Using Quantum ESPRESSO 7.5 with PBE, we search for the strain along [010] under uniaxial stress that brings the mean nearest-neighbour distance of CuAuSnBi (P2/m) to 2.750 Å within 0.001 Å. Only the settings -1.6, -0.8, 0, +0.8 and +1.6 % are admissible for the calculations.

The search begins at 0 %, with a result of 2.757 Å.

This is too high, and one run does not show which direction lowers it. A second run at -0.8 % gives 2.759 Å.

The wrong direction was taken, so the next run lies on the other side, at +0.8 %. It gives 2.753 Å.

The last two results, joined by a straight line, meet the target at roughly +1.60 %. At +1.6 %, the nearest setting, the calculation yields 2.750 Å.

The search is complete after four runs, since this value matches the target within the tolerance.